Which of the tellurium-doped crystals that contain chlorine has the wanted gap between filled and empty levels: work so far

The question is which of 13 tellurium-doped crystals that contain chlorine has a gap between filled and empty levels of 0.181 eV, within 0.040 eV. We calculate the gap between filled and empty levels with r2SCAN in VASP, one candidate at a time.

Earlier calculations already give the distance to the site's neighbours for every candidate. These values are collected here.

| candidate | crystal structure | defect | mean distance to neighbours (Å) |
|---|---|---|---|
| Cs3Sb2Cl9 | P321 | Te-doped, cell of 28 atoms | 2.868 |
| CaH2CClO3 | C2/m | Te-doped, cell of 32 atoms | 2.334 |
| K3BaSe2Cl | P4/mmm | Te-doped, cell of 28 atoms | 3.346 |
| K4Na4AsPCl2 | Pm | Te-doped, cell of 24 atoms | 3.376 |
| InCl | Cmcm | Te-doped, cell of 24 atoms | 3.067 |
| LaClO | P4/nmm | Te-doped, cell of 24 atoms | 3.628 |
| Na4AgCl5 | Immm | Te-doped, cell of 30 atoms | 2.929 |
| CsCl | rock salt | Te-doped, cell of 32 atoms | 3.710 |
| CaCl2 | Pnnm | Te-doped, cell of 24 atoms | 3.071 |
| TlCl | Cmcm | Te-doped, cell of 24 atoms | 3.283 |
| Mg4AsBr3Cl2 | P-62m | Te-doped, cell of 30 atoms | 2.913 |
| Li3BrCl2 | Immm | Te-doped, cell of 30 atoms | 2.820 |
| KNaCl2 | P4/mmm | Te-doped, cell of 32 atoms | 3.211 |

For tellurium-doped crystals that contain chlorine, previous results suggest that the distance to the site's neighbours and the gap between filled and empty levels tend to move in opposite directions: a larger distance to the site's neighbours mostly means a smaller gap between filled and empty levels. The search makes use of this. A first run for Te-doped K4Na4AsPCl2 yields 0.000 eV. Too low. We therefore moved to a smaller distance to the site's neighbours and took Te-doped KNaCl2, with 3.211 Å. It yields 0.852 eV. Drawing a straight line through the last two results, we expect the target at a distance to the site's neighbours of roughly 3.341 Å. Te-doped K3BaSe2Cl, with 3.346 Å, is the nearest remaining candidate and gives 0.000 eV. The last two results define a straight line that reaches the target at a distance to the site's neighbours of about 3.317 Å. Among those left, Te-doped TlCl is closest (3.283 Å), and its result is 0.208 eV. This crystal is the one we were looking for, so the search stops here.